For ZrMoO5 (Pm), the biaxial strain in the (010) plane giving a strain normal to the plane of −0.207 % within 0.030 % is located with PBEsol calculations in VASP. Only -2, -1, +1 and +2 % are supported as settings for new runs.

The first run, at +2 %, gives −0.413 %. It is known that a crystal that is stretched in a plane usually gets thinner across it. With the current value too low, −1 % was therefore chosen next, and 0.153 % was obtained. A straight line through the last two runs reaches the target at about +0.9 %. The nearest available setting is +1 %, which gives −0.191 %. This is within the tolerance, and the search ends.